For Si2GeN4 (Pm), the strain along [100] under uniaxial stress was sought at which the volume per atom equals 10.97 Å³, within 0.01 Å³. The answer was obtained from PET-MAD-S 1.6 calculations in UPET 0.3.1. Calculations are restricted to the settings -1.6, -0.8, 0, +0.8 and +1.6 %, and no others can be run.

A first run was made at +1.6 % and gave 11.09 Å³. It is known that stretching a crystal usually gives it more volume. With the current value too high, the search was therefore moved to +0.8 %, where 11.05 Å³ was found. By a linear estimate through the last two runs, about −0.80 % would be needed. At −0.8 %, the nearest setting available, 10.97 Å³ was obtained. The search was finished after three runs: at −0.8 %, 10.97 Å³ was obtained, which meets the target of 10.97 Å³.

Below, each of the runs is listed in the order in which it was done.

```
strain (%)  volume per atom (Å³)
1.6                        11.09
0.8                        11.05
−0.8                       10.97
```